Target: a mean nearest-neighbour distance of 2.424 Å, within 0.030 Å, among 9 crystals of space group Pmn2_1 that contain germanium. Candidates are computed one by one using PBEsol in the unnamed code. Candidates and their mean atomic mass, known beforehand:

\begin{tabular}{lr}
\hline
candidate & mean atomic mass (u) \\
\hline
ZrPtGe2 & 107.9 \\
TiGeO4 & 30.7 \\
ZrGeO4 & 38.0 \\
CoAg2GeSe4 & 82.9 \\
HfGeO4 & 52.5 \\
Ge7Sn & 78.4 \\
Zr2SiGe & 70.8 \\
NiRu3SiGe & 77.1 \\
CoCuGe2 & 66.9 \\
\hline
\end{tabular}

For crystals of space group Pmn2_1 that contain germanium, earlier results mostly pair a higher mean atomic mass with a larger mean nearest-neighbour distance, and this guides the search. For ZrGeO4, the first candidate, the result is 1.942 Å. Since the value is too low, we pick Ge7Sn with its higher mean atomic mass (78.4 u) and obtain 2.480 Å. A linear estimate from the last two results points to a mean atomic mass near 74.2 u, so we take NiRu3SiGe (77.1 u), the nearest remaining, and get 2.411 Å. That matches 2.424 Å within tolerance, and this crystal is the one looked for, found after three runs.